# Picking a crystal with a given mean nearest-neighbour distance from crystals of space group Cm

Goal: among 13 crystals of space group Cm, find one whose mean nearest-neighbour distance is 2.6422 Å, allowing 0.0300 Å either way. We run r2SCAN in VASP for one candidate at a time.

We already have the mean atomic mass for each candidate, so we list it here:

| candidate | mean atomic mass (u) |
|---|---|
| Ge2Bi2Se5 | 106 |
| Si3Sn2C3 | 45 |
| Ta4Nb2C3 | 105 |
| Sc2TaNbO8 | 41 |
| Nb2AsP | 73 |
| NaLaZrHfO6 | 53 |
| Nb4AsP3 | 67 |
| Al3AsP2 | 36 |
| Si4GeSn2PbO16 | 37 |
| AlSbAsP | 64 |
| Zn3Cd2SeS4 | 63 |
| Cu3SbTeS3 | 67 |
| In2Ge2Te4S | 102 |

To choose among the candidates, we lean on earlier results for crystals of space group Cm. In those, a higher mean atomic mass mostly came with a larger mean nearest-neighbour distance.

1. Our first calculation is for Si4GeSn2PbO16. The result is 1.8331 Å.
2. That is too low. The next candidate, Ge2Bi2Se5, has a higher mean atomic mass (106 u) and gives 2.6490 Å.

This is close enough to the target of 2.6422 Å, so the search ends with this crystal after two runs.